This section searches 12 crystals that contain copper for one whose maximum atomic spin moment is 2.4 μB, within 0.1 μB. Each candidate is calculated in turn with PBEsol in FLEUR. All structures used here had first been relaxed with PBE. The following table lists the density of states near the Fermi level of each candidate, taken from earlier calculations.

\begin{tabular}{lrr}
\hline
candidate & structure & DOS within 0.2 eV of the Fermi level (states/eV per atom) \\
\hline
MnZn2Cu & P4/mmm & 0.50 \\
Fe2CoCu & P2/m & 0.87 \\
Ti2CoCu & P4/mmm & 1.27 \\
FeCu & I4\_1/amd & 0.89 \\
Ni5Cu3 & I4/mmm & 1.30 \\
Co2CuRu & P-6m2 & 0.98 \\
Ni3Cu & I4/mmm & 1.29 \\
Mn6Cu2CO & P4/mmm & 0.68 \\
MnAl2Cu & P4/mmm & 0.41 \\
Co3Ni3Cu2 & R-3m & 1.36 \\
Co5Cu & P-6m2 & 0.88 \\
MnCuAs & P4/nmm & 0.29 \\
\hline
\end{tabular}

Since earlier results for crystals that contain copper show that those with a higher density of states near the Fermi level mostly have a smaller maximum atomic spin moment, the density of states near the Fermi level of each candidate offered a guide to where its maximum atomic spin moment would lie. For the first candidate, Mn6Cu2CO, the calculated maximum atomic spin moment is 3.0 μB. The result is too high. Turning to a higher density of states near the Fermi level, the next candidate is FeCu (0.89 states/eV per atom), which gives 2.4 μB. The crystal therefore meets the condition, and no further candidates need to be checked.